To find which of 10 crystals that contain vanadium has a formation energy of -2.3064 eV/atom within 0.0800 eV/atom, I calculated the formation energy for one candidate at a time with PBEsol in VASP.

The mean atomic mass of each candidate, known in advance, is listed here.

<table>
<tr><th>candidate</th><th>structure</th><th>mean atomic mass (u)</th></tr>
<tr><td>Nb3VC2N2</td><td>P3m1</td><td>48</td></tr>
<tr><td>NbVPC</td><td>P-6m2</td><td>47</td></tr>
<tr><td>ZrTi3V2N6</td><td>Pmm2</td><td>35</td></tr>
<tr><td>V2MoO6</td><td>P4_2/mnm</td><td>33</td></tr>
<tr><td>V2WMoSi8</td><td>Cmm2</td><td>51</td></tr>
<tr><td>NbVO4</td><td>C2/c</td><td>35</td></tr>
<tr><td>VZnCrO4</td><td>Imma</td><td>33</td></tr>
<tr><td>Ti2VSi2</td><td>P4/mbm</td><td>41</td></tr>
<tr><td>ZrVSi4</td><td>P2</td><td>42</td></tr>
<tr><td>Sr2VSbO6</td><td>P4/mmm</td><td>44</td></tr>
</table>

For crystals that contain vanadium, previous results suggest that the mean atomic mass and the formation energy tend to rise together. So a candidate with a higher mean atomic mass is likely to have a higher formation energy as well.

The calculation for ZrTi3V2N6, the first candidate, gives -1.6533 eV/atom.

We are above the target, so I chose V2MoO6, which has a lower mean atomic mass (33 u). The calculation gives -2.3153 eV/atom.

So this crystal is the one, found after two runs.